### A search among arsenic-doped crystals for a given maximum gap near the Fermi level

Among 10 arsenic-doped crystals, one with a maximum gap near the Fermi level of 0.6 eV, within 0.1 eV, is sought. Calculations with PBE in VASP 6.6.1 are run one candidate at a time. Earlier calculations report the change in volume per atom for all candidates. The values are collected in the following table.

```
candidate      crystal structure                      defect  change in volume (%)
Li2TaNbO6                     R3  As-doped, cell of 40 atoms                 7.801
Si5Ge                       C2/m  As-doped, cell of 24 atoms                -0.273
ScPO4                   I4_1/amd  As-doped, cell of 36 atoms                 1.978
La2SeO2                    P-3m1  As-doped, cell of 30 atoms                 0.429
RuSi                       P2_13  As-doped, cell of 32 atoms                 0.933
Li5CuSO2                  P4/mmm  As-doped, cell of 36 atoms                 1.585
GaPO4                        I-4  As-doped, cell of 30 atoms                 1.738
Ba3Zn3P2TeO14               P321  As-doped, cell of 46 atoms                 1.258
B2TeS2                    I4_1md  As-doped, cell of 30 atoms                 1.326
InP                  zinc blende  As-doped, cell of 32 atoms                 0.707
```

Earlier results for arsenic-doped crystals show a trend. Those with a larger change in volume per atom mostly have a larger maximum gap near the Fermi level. We use this to guide the choice. We start with As-doped GaPO4, which gives 4.1 eV. The value exceeds the target. As-doped Si5Ge, whose change in volume per atom is smaller at -0.273 %, is calculated next. It gives 0.4 eV. A linear estimate from the last two results gives a change in volume per atom of about -0.164 %. The closest remaining candidate is As-doped La2SeO2, at 0.429 %. It gives 1.6 eV. The screening stops here with no hit. By the guiding rule and the data so far, the change in volume per atom of the wanted crystal should lie between -0.273 % and 0.429 %. Among the untried candidates, none has a change in volume per atom in this window. The closest value came from As-doped Si5Ge: 0.4 eV.